Adjusting the share of N replaced by As to obtain a chosen lattice parameter c for ScAlIn4N6 (P3m1)

At which share of N replaced by As does the lattice parameter c of ScAlIn4N6 (P3m1) come to 20.361 Å, within 0.200 Å? This is determined here by calculations with PET-MAD-S 1.6, carried out in UPET 0.3.1. Runs can be performed at 0, 33.3, 66.7, 83.3 and 100 %, and at no settings in between.

The search begins at 66.7 %, with a result of 19.628 Å.

As the result is too low and the direction of change is not yet known, we try 33.3 % next and obtain 18.862 Å.

According to a straight line through the previous two runs, the target lies at about 99 %. At 100 %, the setting closest to this, the calculation gives 21.040 Å.

A straight line through the last two runs reaches the target at about 79 %. The nearest available setting is 83.3 %, which gives 20.395 Å.

The result lies within the tolerance, and the search is complete after four runs.

The following table gathers every run from the preceding description, in chronological order.

```
share replaced (%)	c (Å)
66.7	19.628
33.3	18.862
100	21.040
83.3	20.395
```